This section records a search for the strain along [0001] under uniaxial stress that brings the transverse strain of MgAl2GeC (P3m1) to 0.50 %, with a tolerance of 0.05 %. All runs use PBE in Quantum ESPRESSO 7.5. Calculations are available only at the following settings: -2.4, -1.2, +1.2 and +2.4 %.

The first run, at +2.4 %, gives −0.55 %. It is known that a crystal that is stretched in one direction usually shrinks across it. With the current value too low, the next run therefore uses +1.2 % and returns −0.27 %.

A linear estimate from the last two runs puts the target at about −2.1 %. The closest setting available is −2.4 %, and it gives 0.53 %. That is close enough to 0.50 %, and no further runs are made. In total three runs were needed.